The task is to find the share of As replaced by Sb at which GaAs (zinc blende) has a mean nearest-neighbour distance of 2.52 Å, to within 0.01 Å. Calculations with PBEsol, performed in VASP 6.6.1, provide the answer. Calculations can be carried out only at the following settings: 0, 25, 50, 75 and 100 %.

A first calculation is made at 25 %. The result is 2.49 Å. This lies below the target. A second run at 50 % is needed to establish the direction, and it gives 2.52 Å. This result lies within the tolerance of the target, and the search ends here.